## Search among crystals of three elements for a target minimum direct gap

Among 12 crystals of three elements, a crystal with a minimum direct gap of 3.62 eV (tolerance 0.10 eV) is sought. Each candidate is calculated separately with RPBE in SIESTA 5.4.2.

The following table gives the mean atomic mass of every candidate, which is available in advance.

```
candidate         mean atomic mass (u)
KAsO2 (R-3m)                      36.5
AlGaO3 (R-3c)                     28.9
Si2GeO6 (C2)                      25.0
Be2HgS3 (P6_3mc)                  52.5
La2SO2 (P-3m1)                    68.4
SiGeO4 (F-43m)                    27.5
LaSc3O6 (R3)                      37.0
HfSi3O8 (Cmmm)                    32.6
Al2SbP (P3m1)                     51.7
GeSn3O8 (P3)                      46.4
Mg2HgSe3 (P-3m1)                  81.0
NbPO5 (P4/nmm)                    29.1
```

Among crystals of three elements, a higher mean atomic mass has mostly gone with a smaller minimum direct gap in earlier results. The next candidate is chosen on this basis.

1. The search begins with La2SO2, which gives 3.39 eV.
2. To raise the result, Al2SbP is chosen, whose mean atomic mass is lower (51.7 u). Its value is 0.24 eV.
3. Contrary to the guiding assumption, Al2SbP gives a value further from the target. Mean atomic mass alone does not account for the result. Further candidates are calculated. Since the value falls short of the target, the search moves to a lower mean atomic mass. Si2GeO6, at 25.0 u, gives 4.42 eV.
4. Joining the last two results by a straight line gives a mean atomic mass of about 30.1 u for the target. The closest candidate left is NbPO5, at 29.1 u, which yields 3.36 eV.
5. From a linear estimate, the target corresponds to a mean atomic mass near 28.1 u. SiGeO4, with 27.5 u, is the nearest remaining choice and gives 3.57 eV.

The value lies within the tolerance around the target of 3.62 eV, so this crystal is the one sought.